Using LAMMPS with MEAM, we search for the pressure at which the volume per atom of CoPt (WC type) equals 13.31 Å³, allowing 0.02 Å³. Runs can be performed at 0, 2, 4, 6 and 8 GPa, but not at any intermediate setting.

The first calculation, at 0 GPa, yields 13.63 Å³. The result so far is too high. Since pressure lowers the volume per atom, we move to 2 GPa, which gives 13.52 Å³. Fitting a straight line to the last two runs gives about 5.8 GPa. Running at 6 GPa, the nearest setting, yields 13.32 Å³. The result falls within the tolerance, and no further runs are needed.

All the runs described above appear in the following table, in the order in which they were made.

| pressure (GPa) | volume per atom (Å³) |
|---|---|
| 0 | 13.63 |
| 2 | 13.52 |
| 6 | 13.32 |